Finding the thickness of a film with (11-20) faces that gives MgZnO2 (R3m) a wanted band gap

We want to find the thickness of a film with (11-20) faces at which the band gap of MgZnO2 (R3m) reaches 2.010 eV, within 0.001 eV. To answer this, we run calculations with PBE in VASP 6.6.1. Only the settings 4.9, 6.5, 8.2 and 9.8 Å are open to us for calculations.

At 8.2 Å, our first run yields 1.887 eV. Because the result is too low and one run gives no direction, we add a run at 6.5 Å, which yields 2.007 eV. The last step goes in the right direction but not far enough, so we move on to 4.9 Å. This gives 2.010 eV. The search stops here, with three runs in total, because this value matches 2.010 eV closely enough.

Here are all the runs described above, listed from first to last:

| thickness (Å) | band gap (eV) |
|---|---|
| 8.2 | 1.887 |
| 6.5 | 2.007 |
| 4.9 | 2.010 |